At which share of Zr replaced by Nb does the maximum atomic spin moment of Zr3Mn8Al (P3m1) reach 0.88 μB, within 0.02 μB? We answer this with PBE calculations in GPAW. Runs are possible only at 0, 33.3, 66.7 and 100 %.

We start at 66.7 %. The result is 1.10 μB.

The result exceeds the target. With one point the direction is unknown, so we try 33.3 %, which gives 1.21 μB.

The direction was wrong. At 100 %, on the other side, the result is 0.89 μB.

This meets the target. At 100 % the value is 0.89 μB. The search took three runs.